Share of Zr replaced by In needed to reach a target density of states near the Fermi level in ZrN (rock salt)

At which share of Zr replaced by In does the density of states near the Fermi level of ZrN (rock salt) reach 0.257 states/eV per atom, within 0.010 states/eV per atom? This is answered here by calculations with PBEsol in VASP. Keep in mind that runs exist only for 0, 50, 75 and 100 %, so the answer must be one of these settings.

At 50 %, the starting point, the result is 0.286 states/eV per atom.
That lies too high. To learn which way the value moves, a second run is made at 75 %. It gives 0.254 states/eV per atom.
Since this lies within the tolerance, the search is finished.
For reference, interpolating between the runs gives about 72.7 % as the setting for exactly 0.257 states/eV per atom.